For IrWO5 (I4mm), the aim is a volume per atom of 17.348 Å³, within 0.020 Å³. The strain along [001] under uniaxial stress is varied, and each setting is calculated with r2SCAN in VASP. The accessible settings are limited to 0, +0.8, +1.6 and +2.4 %.

Starting at 0 %, the calculation returns 17.050 Å³. So far the value is too low. The relevant fact is that stretching a crystal usually gives it more volume. Accordingly, +1.6 % is tried next. Its result is 17.256 Å³.

A linear estimate based on the two most recent runs gives about +2.31 %. The nearest setting available is +2.4 %, and the result there is 17.358 Å³. This meets the target of 17.348 Å³ within the tolerance. Three runs were needed in total.